The aim is to find, among 12 crystals of three elements, a crystal whose elastic constant C12 is 153.0 GPa to within 7.0 GPa. Candidates were calculated one after another using SevenNet-0 in SevenNet. Values of the volume per atom from earlier calculations are available for all candidates and are shown in the table.

<table>
<tr><th>candidate</th><th>structure</th><th>volume per atom (Å³)</th></tr>
<tr><td>Al4CuIr</td><td>I422</td><td>15.35</td></tr>
<tr><td>Hg2TeSe</td><td>P4/mmm</td><td>26.95</td></tr>
<tr><td>NbSiC</td><td>P4/nmm</td><td>12.26</td></tr>
<tr><td>NbCrC2</td><td>R-3m</td><td>10.03</td></tr>
<tr><td>ZnBeS2</td><td>R-3m</td><td>14.41</td></tr>
<tr><td>Ti3TaC4</td><td>Pm-3m</td><td>10.48</td></tr>
<tr><td>Fe2NiRu</td><td>R-3m</td><td>11.75</td></tr>
<tr><td>TiTaCo2</td><td>P4/mmm</td><td>13.65</td></tr>
<tr><td>Na2Zn3Te4</td><td>P-43m</td><td>30.77</td></tr>
<tr><td>ScAl3O6</td><td>R3</td><td>9.45</td></tr>
<tr><td>LiTaO3</td><td>R3c</td><td>10.88</td></tr>
<tr><td>PbSb2O6</td><td>P-31m</td><td>15.27</td></tr>
</table>

For crystals of three elements, earlier results indicate that the elastic constant C12 is mostly lower where the volume per atom is larger. The choice of candidates follows this tendency. The first candidate is Na2Zn3Te4, whose elastic constant C12 comes out as 31.7 GPa. The value lies below the target. Al4CuIr, whose volume per atom is smaller at 15.35 Å³, is therefore calculated next and gives 119.2 GPa. As the result falls short of the target, the search moves to a smaller volume per atom. The next candidate, Fe2NiRu (11.75 Å³), yields 144.9 GPa. The last two results define a straight line. It reaches the target at a volume per atom of about 10.62 Å³. Among those left, Ti3TaC4 is closest, at 10.48 Å³, and gives 135.6 GPa. With Ti3TaC4, the result departed from the target despite the rule of thumb. Other factors besides the volume per atom evidently play a part, and the search goes on. The next candidate is ScAl3O6, selected for its smaller volume per atom of 9.45 Å³, since the previous value was too low. Its result is 152.6 GPa. The result falls within the tolerance, so this crystal is the one that was looked for, and the search ends after five runs.